Target: a density of 7.18 g/cm³ ± 0.01 g/cm³ for VMoC2 (P4/mmm). The setting varied is biaxial strain in the (110) plane, and each run is a PBE calculation in VASP 6.6.1. The available settings are limited to 0, +0.75, +1.5 and +2.25 %.

A first calculation at 0 % returns 7.26 g/cm³.
It is known that stretching a crystal usually lowers its density. As the value at this point was too high, +0.75 % was chosen next and returned 7.18 g/cm³.
This is within the tolerance of the target, so the search ends here.